Tuning the Fermi velocity of Ti2AlGa (Pmmm) through the biaxial strain in the (001) plane

Which biaxial strain in the (001) plane gives Ti2AlGa (Pmmm) a Fermi velocity of 3.423 ×10⁵ m/s? A result within 0.010 ×10⁵ m/s counts as a hit. Runs are made with PBE in VASP 6.6.1. The calculations can be done only at -2, -1, 0, +1 and +2 %.

At 0 %, the first run gives 3.266 ×10⁵ m/s. The result is below the target. We do not yet know the direction. A second run at +1 % gives 3.223 ×10⁵ m/s. The last step went the wrong way. So the next run is at -1 %, on the other side. It gives 3.335 ×10⁵ m/s. A linear estimate from the last two runs points to about -2.6 %. We take the nearest setting, -2 %. The result is 3.421 ×10⁵ m/s. This result matches 3.423 ×10⁵ m/s within the tolerance. So the search is complete.